Out of 11 crystals that contain antimony, which has an effective electron mass of 0.795 mₑ, within 0.030 mₑ? I computed candidates one after another with r2SCAN in GPAW 26.7.0. Relaxation was done separately, with PBEsol.

Previous calculations provide the minimum direct gap for each candidate, listed below.

| candidate | structure | minimum direct gap (eV) |
|---|---|---|
| AlGa2InSb4 | Pm | 0.7 |
| Li5SbO | F-43m | 1.3 |
| B4SbAsP2 | Pmm2 | 0.9 |
| In7SbAs2P4 | Cm | 0.3 |
| Al3SbAs2 | Imm2 | 1.4 |
| Al2SbAs | P3m1 | 0.8 |
| CsSbF6 | R-3 | 6.2 |
| Na2BiSbO6 | R3 | 1.1 |
| Ga6SbAs2P3 | Cm | 0.7 |
| AlGa2Sb3 | P3m1 | 0.7 |
| AlGa2Sb3 | I-4m2 | 0.8 |

The choice uses a trend from earlier results for crystals that contain antimony: where the minimum direct gap is larger, the effective electron mass is mostly larger too.

1. Li5SbO goes first and gives an effective electron mass of 0.187 mₑ.
2. As the value fell short of the target, CsSbF6, whose minimum direct gap is larger at 6.2 eV, was calculated next and gave 0.868 mₑ.
3. Above the target. A smaller minimum direct gap is tried with Al3SbAs2 (1.4 eV), which gives 0.330 mₑ.

Result: nothing found. To reach 0.795 mₑ, the crystal would need a minimum direct gap in the range 1.4 eV to 6.2 eV, judging by the runs so far and the search rule. None of the candidates not yet tried lies there. The closest was CsSbF6, with 0.868 mₑ.